Which biaxial strain in the (111) plane brings the density of LaAlO3 (cubic perovskite) to 6.515 g/cm³, within 0.020 g/cm³? The answer is sought with PBE in GPAW. Calculations are available only at the following settings: -2, -1, 0, +1 and +2 %.

The first run, at +1 %, gives 6.278 g/cm³. So far the result is too low. It is known that stretching a crystal usually lowers its density. The search therefore continues with 0 % and obtains 6.374 g/cm³. A straight line through the last two runs reaches the target at about -1.5 %. The nearest available setting is -1 %, which gives 6.472 g/cm³. Continuing in the same direction, the run at -2 % yields 6.571 g/cm³. The search ends without a match. Settings -2 % and -1 % are neighbours, and their results enclose the target of 6.515 g/cm³, yet both miss the tolerance. Closest is -1 % at 6.472 g/cm³. Linear interpolation places the target near -1.4 %.